The question is which of 13 crystals of space group Cmmm reaches a volume per atom of 13.831 Å³, with a tolerance of 0.500 Å³. r2SCAN calculations in the unnamed code test one candidate at a time. The known mean atomic masses of the candidates are listed below.

| candidate | mean atomic mass (u) |
|---|---|
| GaAlN2 | 31.2 |
| W2MoO9 | 50.6 |
| HfSn3O8 | 55.2 |
| MgIn2Sn | 93.2 |
| Y3HfN4 | 62.7 |
| Zr2TiSiO8 | 32.2 |
| Al3Rh5 | 74.4 |
| VRu2WO8 | 47.1 |
| CuAu3 | 163.6 |
| Mn3Cd2Re3Ge4 | 103.2 |
| TaNb3Se8 | 91.0 |
| TiW2 | 138.5 |
| AgMo3 | 98.9 |

For crystals of space group Cmmm, earlier results show that the volume per atom is mostly larger when the mean atomic mass is higher, so the next candidate is chosen with that in mind. First up is TaNb3Se8, with a result of 23.446 Å³. That is too high, so a crystal with a lower mean atomic mass comes next: GaAlN2, with 31.2 u. It gives 11.358 Å³. A straight line through the last two results puts the target at a mean atomic mass of about 43.4 u. Of those left, VRu2WO8 comes nearest (47.1 u), and it gives 10.439 Å³. Contrary to the rule of thumb, VRu2WO8 lands further from the target. Mean atomic mass alone does not decide the outcome, and the search continues. Since the value is too low, Al3Rh5 follows, with its higher mean atomic mass of 74.4 u. The result is 13.517 Å³. Its result matches the target of 13.831 Å³ within the tolerance, and the search stops after four runs.